**Biaxial strain in the (110) plane as a handle on the density of Nb3Ge (Pm-3n)**

In this exercise, the biaxial strain in the (110) plane is varied until the density of Nb3Ge (Pm-3n) lies within 0.020 g/cm³ of 8.268 g/cm³. The density is calculated with PET-OMat-S in UPET 0.3.1. Keep in mind that calculations are possible at -2, -1, 0, +1 and +2 % only.

At 0 %, the first run gives 8.436 g/cm³. So far the result is too high, and it is known that stretching a crystal usually lowers its density. The search therefore continues with +1 % and obtains 8.351 g/cm³.

The last two runs, joined by a straight line, point to about +2.0 %. At +2 %, the nearest setting available, the result is 8.266 g/cm³. With this, the result is within the tolerance and we stop after three runs.